This section determines the biaxial strain in the (001) plane for which SiO2 (rutile) attains a density of 4.363 g/cm³, to within 0.009 g/cm³, using BKS calculations in LAMMPS. Runs can be carried out only at -3, -2, -1 and 0 %, so the answer has to be found among these settings.

At -3 %, the first run gives a value of 4.546 g/cm³.

So far the value is too high. Since stretching a crystal usually lowers its density, the next setting should lie on the side that corrects this, and -1 % was chosen. It gave 4.423 g/cm³.

Drawing a straight line through the last two runs places the target near 0.0 %. The closest setting that can be used is 0 %, and there the result is 4.362 g/cm³.

This is within the tolerance, and the search ends here after three runs.

All runs described in this section appear in the following table, listed in the sequence in which they were made.

```
strain (%)  density (g/cm³)
-3                    4.546
-1                    4.423
0                     4.362
```